Among 14 films that contain aluminium, I looked for one with an ionisation energy of 5.28 eV, within 0.05 eV, calculating one at a time with LDA in CP2K 2026.2. These calculations start from structures that had already been relaxed with r2SCAN.

Here is the band gap for each candidate, taken from earlier calculations:

```json
[
  {"candidate": "AlCuS2(110)", "crystal structure": "I-42d", "film": "7.4 Å", "band gap (eV)": 1.836},
  {"candidate": "Al3Ga2Sb5(11-20)", "crystal structure": "R3m", "film": "8.7 Å", "band gap (eV)": 0.724},
  {"candidate": "Al4As3P(010)", "crystal structure": "Cm", "film": "7.9 Å", "band gap (eV)": 1.805},
  {"candidate": "AlGa2As3(11-20)", "crystal structure": "P3m1", "film": "10.0 Å", "band gap (eV)": 0.783},
  {"candidate": "Al2InBP4(11-20)", "crystal structure": "P3m1", "film": "3.8 Å", "band gap (eV)": 1.214},
  {"candidate": "ScAl2InN4(11-20)", "crystal structure": "P3m1", "film": "8.3 Å", "band gap (eV)": 1.457},
  {"candidate": "AlN(110)", "crystal structure": "zinc blende", "film": "13.9 Å", "band gap (eV)": 2.650},
  {"candidate": "AlGa2In2P5(11-20)", "crystal structure": "R3m", "film": "6.0 Å", "band gap (eV)": 0.552},
  {"candidate": "Al2Ga3InSb6(010)", "crystal structure": "Cm", "film": "13.1 Å", "band gap (eV)": 0.607},
  {"candidate": "GaAlN2(11-20)", "crystal structure": "R3m", "film": "4.7 Å", "band gap (eV)": 1.307},
  {"candidate": "ScAlN2(110)", "crystal structure": "P4/mmm", "film": "19.3 Å", "band gap (eV)": 0.915},
  {"candidate": "Al2O3(11-20)", "crystal structure": "R3m", "film": "4.5 Å", "band gap (eV)": 2.821},
  {"candidate": "AlGaInAs3(10-10)", "crystal structure": "P6_3mc", "film": "3.5 Å", "band gap (eV)": 1.522},
  {"candidate": "Al5GaN6(10-10)", "crystal structure": "P31m", "film": "14.1 Å", "band gap (eV)": 3.034}
]
```

Among films that contain aluminium, a larger band gap has mostly gone with a higher ionisation energy in earlier results. That steered which candidate I picked next. Al3Ga2Sb5(11-20) came first and gave 4.90 eV. To bring the value up, I chose Al2InBP4(11-20), with a larger band gap of 1.214 eV, and it gave 5.30 eV. This one fits, and the search ended after two runs.